Calculations with PBEsol in VASP serve to determine the biaxial strain in the (010) plane at which ScAl4InN6 (Cm) reaches a mean nearest-neighbour distance of 1.9388 Å, within 0.0010 Å. Calculations can be carried out only at the following settings: -1.5, -0.75, 0, +0.75 and +1.5 %.

A first run at 0 % yields 1.9302 Å.
So far the result is too low, and stretching a crystal usually moves its atoms apart. This points to +0.75 % as the next setting, which yields 1.9356 Å.
A straight line through the last two runs reaches the target at about +1.19 %. The nearest available setting is +1.5 %, which gives 1.9407 Å.
Between the neighbouring settings +0.75 % and +1.5 % lies the target of 1.9388 Å, but neither result is within the tolerance. The nearest result belongs to +1.5 %, at 1.9407 Å. Interpolating linearly between the two gives about +1.22 % as the point where the target would be reached.